The aim is to find the biaxial strain in the (001) plane at which In5Cu3 (Pm) has a mean nearest-neighbour distance of 2.6780 Å, within 0.0007 Å. Each run is a PET-OMat-S calculation in UPET 0.3.1. The search is limited to the settings -1.5, -1, -0.5 and 0 %, since runs are possible there and nowhere else.

At 0 %, the first value is 2.6864 Å. So far the result is too high. It is known that stretching a crystal usually moves its atoms apart. This points to -0.5 % as the next setting, which gives 2.6827 Å. A straight line through the last two points crosses the target at about -1.14 %. Of the available settings, -1 % is nearest. It gives 2.6781 Å. That lies within the tolerance around the target of 2.6780 Å. The search stops here.